**Finding the right strain along [010] under uniaxial stress for the volume per atom of MgZn2CdO4 (Amm2)**

For MgZn2CdO4 (Amm2), we want a volume per atom of 13.506 Å³ (within 0.009 Å³) and ask which strain along [010] under uniaxial stress gives it. Calculations with PBEsol in VASP 6.6.1 were used to find out. The calculations could be done at -1.6, -0.8, 0, +0.8 and +1.6 % only.

We started at 0 % and got 13.464 Å³. So far the value is too low. We know that stretching a crystal usually gives it more volume, so the next step was +0.8 %, which gave 13.508 Å³. This meets the target of 13.506 Å³ within the tolerance, which ends the search.